At which pressure does the change in volume per atom of AlGa5Sb6 (P3m1) come to -6.998 %, within 0.300 %? Runs with r2SCAN in VASP were made to find out. No runs were possible between or beyond the listed settings, which were 1.5, 3, 4.5 and 6 GPa.

The first run, at 1.5 GPa, gave -2.561 %. After the first run at an extreme setting gave a value that was too high, the search was limited to settings on one side. The result for 3 GPa was -4.811 %.

The last two runs, joined by a straight line, met the target near 4.5 GPa. The next run used 4.5 GPa, as near as was available, and gave -6.806 %. The value lay within the tolerance, which ended the search.